**Pressure required for a given minimum direct gap of K2Se (antifluorite)**

Calculations with PBEsol in Quantum ESPRESSO determine which pressure brings the minimum direct gap of K2Se (antifluorite) to 2.68 eV, within 0.02 eV. The available settings are restricted to 0, 1, 2 and 3 GPa.

Run 1 is made at 0 GPa. Result: 2.28 eV.
The first run used the outermost setting and gave a value that is too low. Only settings on one side remain, so the next run uses 1 GPa. It gives 2.43 eV.
A straight line through the last two runs reaches the target at about 2.7 GPa. The nearest available setting is 3 GPa, which gives 2.69 eV.
That lies within the tolerance, so no further run is needed. Total: three runs.